We searched for the biaxial strain in the (001) plane that brought the volume per atom of MnFeAs (P4/nmm) to 13.74 Å³, within 0.01 Å³, using PET-OMat-S calculations performed with UPET 0.3.1. The grid of settings comprised 0, +0.5, +1 and +1.5 % only.

A first calculation was made at 0 % and gave 13.64 Å³. Because stretching a crystal usually gives it more volume, and the result up to that point was too low, +1 % was chosen next. It gave 13.84 Å³. According to a linear estimate based on the last two runs, the target lay at about +0.50 %. The next run was therefore made at +0.5 %, giving 13.74 Å³. The value was within the tolerance, and the search was complete after three runs.